Let me now determine at which pressure the lattice parameter c of VCoSe4 (Cmmm) equals 3.369 Å to within 0.005 Å. I calculate it with LDA, running GPAW. Runs are possible at 0, 2.5, 5, 7.5 and 10 GPa, and at no other settings.

At 0 GPa I obtain 3.463 Å.

The current result is too high. I use the fact that pressure usually shortens the lattice parameters, so 5 GPa is the natural next step. It gives 3.414 Å.

From a straight line through the two latest points I estimate about 9.6 GPa. So I run at 10 GPa, the nearest setting available, and find 3.370 Å.

The result lies within the tolerance of the target, so I am done after three runs.

For reference, here are all of these runs in the order I carried them out.

```
pressure (GPa)  c (Å)
0               3.463
5               3.414
10              3.370
```